Finding the biaxial strain in the (001) plane at which SrCaTaGaO6 (I-4) reaches a target band gap

To locate the biaxial strain in the (001) plane at which SrCaTaGaO6 (I-4) attains a band gap of 4.112 eV within 0.008 eV, we performed rev-vdW-DF2 calculations in CP2K at several settings. As a preliminary step, the crystal structures had been relaxed with r2SCAN, and these structures were then used unchanged. Within the present set of calculations, the setting can take only the values 0, +1.2, +2.4 and +3.6 %, and values in between are not accessible.

At +1.2 %, the starting point of the search, the result is 4.235 eV. Because the value is too high and the direction of the change is not yet known, a second calculation is carried out at +3.6 %, giving 4.107 eV.

That is close enough to the target, so the search stops at this point, having taken two runs. If the runs are interpolated, the setting at which the value is exactly 4.112 eV comes to about +3.51 %.